This search goes through 13 crystals of three elements to find one with a band gap of 2.180 eV, within 0.200 eV. The band gap is calculated with RS-DDH in the unnamed plane-wave code, one candidate at a time. One detail to keep in mind is that the crystal structures were relaxed with r2SCAN before these calculations were made. To guide the choice, the table below gives the known mean atomic mass for every candidate.

```
candidate         structure  mean atomic mass (u)
MgAl2O4              spinel                  20.3
BaSrO4                 Cmmm                  48.2
CuBS2                 I-42d                  34.6
BaSnO3     cubic perovskite                  60.8
SrMgO2                 Cmcm                  36.0
NbGaO4                 C2/m                  37.8
MgGeO3                 Cmcm                  29.0
MgSnO3                 Cmcm                  38.2
InCuO2                 R-3m                  52.6
AuBS2                 I-42d                  68.0
NbInO4                 P2/c                  45.3
CaTiO3                  R-3                  27.2
ZnGeO3                  R-3                  37.2
```

Since earlier results for crystals of three elements show that a higher mean atomic mass mostly comes with a smaller band gap, the mean atomic mass gives us a hint about where to look. To start, we calculate ZnGeO3 and obtain 5.131 eV. The value lies above the target. A crystal with a higher mean atomic mass is therefore next: BaSnO3, whose mean atomic mass is 60.8 u. It gives 3.051 eV. That is too high, so next is a crystal with a higher mean atomic mass: AuBS2, at 68.0 u. It gives 2.244 eV. That value is close enough to the target of 2.180 eV, and this crystal is the one the search was after. It took three runs.